Using HSE06@PBE in GPAW 26.7.0, we look for the strain along [100] under uniaxial stress that brings the minimum direct gap of SnO2 (rutile) to 2.685 eV, with a tolerance of 0.004 eV. Before these calculations, all structures were relaxed with PBEsol. The available settings are limited to -2, -1, 0, +1 and +2 %.

At 0 %, the first calculation yields 2.726 eV.

Since the value is too high and one run shows no direction, we add a run at -2 %. It comes out at 2.765 eV.

A straight line through the last two runs reaches the target at about +2.1 %. The nearest setting available is +2 %, which gives 2.683 eV.

The result is close enough to the target, so we are done after three runs.